### The strain along [1-100] under uniaxial stress that gives Nb2MoN3 (P-6m2) a chosen volume per atom

Task: find the strain along [1-100] under uniaxial stress at which the volume per atom of Nb2MoN3 (P-6m2) reaches 10.15 Å³, within 0.01 Å³. Calculations with PBEsol in VASP answer this. The available settings are -3, -1.5, 0, +1.5 and +3 %, and nothing in between can be run.

A first calculation at 0 % returns 10.23 Å³. The value so far is too high. Since stretching a crystal usually gives it more volume, the next setting is -1.5 %. It gives 10.16 Å³. Close enough to 10.15 Å³. The search stops after two runs.